The aim is to locate the biaxial strain in the (0001) plane for which the maximum zone-centre phonon frequency without LO shift of ZnHgSeS (R3m) comes to 414.99 cm⁻¹ within 2.00 cm⁻¹, using Stillinger-Weber in LAMMPS. Only -3, -1.5, 0, +1.5 and +3 % are available as settings for the runs.

Starting at 0 %, the calculation yields 425.44 cm⁻¹. The value is above the target. With only one run there is no way to know which direction helps, so a second calculation at -1.5 % follows and yields 433.79 cm⁻¹. From a straight line through the last two runs, the target should be met at around +1.9 %. The closest setting is +1.5 %, and it gives 416.00 cm⁻¹. That meets the target within the tolerance, so we can stop here.